This section describes a search for the biaxial strain in the (001) plane that brings the volume per atom of CdTe (zinc blende) to 34.8 Å³, with a tolerance of 0.1 Å³. All runs use Stillinger-Weber in LAMMPS. No setting other than -2.4, -1.2, 0, +1.2 and +2.4 % can be used in a run.

The initial setting is 0 %, for which the calculation gives 34.0 Å³.

Because stretching a crystal usually gives it more volume and the current value is too low, +2.4 % is chosen for the next run. It yields 34.8 Å³.

With this result inside the tolerance, the search is complete after two runs.